Search over biaxial strain in the (001) plane for a wanted minimum direct gap of SiGeO4 (Cmmm)

The question was which biaxial strain in the (001) plane gave SiGeO4 (Cmmm) a minimum direct gap of 2.52 eV, within 0.02 eV. It was answered with calculations using PBEsol+D3(BJ) in SIESTA 5.4.2. The geometries had been relaxed with a different method, PBEsol, prior to these calculations. The workflow allowed runs at 0, +1, +2 and +3 % and at no other settings.

Starting at 0 %, the calculated value was 2.87 eV. A value that was too high came from the first run, which had used the setting at the end of the range. The search therefore continued with +1 % on the only side left, and this run gave 2.74 eV. From the last two runs, a linear estimate placed the target near +2.7 %. The nearest available setting, +3 %, gave 2.53 eV. This was within the tolerance of the target, and the search ended after three runs.